My target is a volume per atom of 20.99 Å³ for CdSiSbN (P3m1), with a tolerance of 0.03 Å³. I vary the pressure and calculate each setting with r2SCAN in GPAW 26.7.0. I have set up calculations at 0, 0.5, 1 and 1.5 GPa only. Settings between these values are not possible.

My first calculation was at 0 GPa. The result is 21.07 Å³. The value so far was too high. Since pressure lowers the volume per atom, I moved to 0.5 GPa, on the side this points to, and obtained 20.93 Å³. I found no setting that works. The target of 20.99 Å³ falls between the results for 0 GPa and 0.5 GPa, and there is no available setting between these two. Both results miss the tolerance. The closest is 0.5 GPa, at 20.93 Å³. Interpolating linearly, I estimate that the target would be reached at about 0.29 GPa.